We determine the share of Sc replaced by In at which the linear thermal expansion coefficient at 300 K of ScN (rock salt) reaches 7.62 ×10⁻⁶/K within 0.20 ×10⁻⁶/K, using PBEsol calculations in Quantum ESPRESSO. Runs are available at 0, 25, 50, 75 and 100 % and at no intermediate values.

A first calculation at 100 % returns 11.34 ×10⁻⁶/K.

Starting from the outermost setting produced a result that was too high. This leaves one side of the range, and 75 % is tried next, giving 10.65 ×10⁻⁶/K.

Further along, at 50 %, the result is 9.74 ×10⁻⁶/K.

Moving further in the same direction, we run at 25 % and obtain 8.64 ×10⁻⁶/K.

Next comes 0 %, the setting closest to the linear estimate of about 2 %. It gives 7.68 ×10⁻⁶/K.

Agreement with the target of 7.62 ×10⁻⁶/K is within the tolerance, which concludes the search after five runs.